**Search over pressure for a target change in volume per atom of Mo (bcc)**

It is to be determined at which pressure the change in volume per atom of Mo (bcc) is -2.087 %, with a tolerance of 0.100 %. CHGNet 0.3.0 calculations in the chgnet package are used for this. For this question, results can be obtained at 3, 6, 9 and 12 GPa only.

A first run was made at 9 GPa, giving -3.000 %.

A second run at 6 GPa was needed, because the value was too low and one run alone gives no direction. It yielded -2.043 %.

The value is accepted, since it falls within the tolerance of the target. The search ends after two runs.

Interpolation between the runs places the exact value of -2.087 % at about 6.14 GPa.